## Screening of crystals that contain selenium for a target band gap

This record covers a search among 11 crystals that contain selenium for a band gap of 1.9 eV within 0.1 eV. The band gap of each candidate was calculated individually, using AM05 in VASP. All calculations used structures previously relaxed at the PBE level. The mean atomic mass was known for each candidate in advance:

```
candidate    structure  mean atomic mass (u)
GaIn3Te2Se2       F222                   103
NaLiNb2Se6         R32                    69
Zr3Se           P6_322                    88
ScAgSe2       I4_1/amd                    78
Li4Ge2Se5S          P1                    50
GaAgSeS             C2                    72
Sn4SeS7            R3m                    65
La2MoSbSe2       P-4m2                   109
Cd6SeS5           P3m1                    76
GaAgSeS             Pc                    72
Li2GeSeS2           Cc                    38
```

The candidates were ordered using a trend found in earlier results for crystals that contain selenium: those with a higher mean atomic mass mostly had a smaller band gap.

The search started with La2MoSbSe2, which gave 0.0 eV. Since the value fell short of the target, Li4Ge2Se5S was chosen for its lower mean atomic mass of 50 u. The result was 1.6 eV. Drawing a straight line through the last two points gave a mean atomic mass of about 39 u. Li2GeSeS2, with 38 u, was nearest among those left and yielded 1.9 eV. The requirement was met, and no further crystals were examined.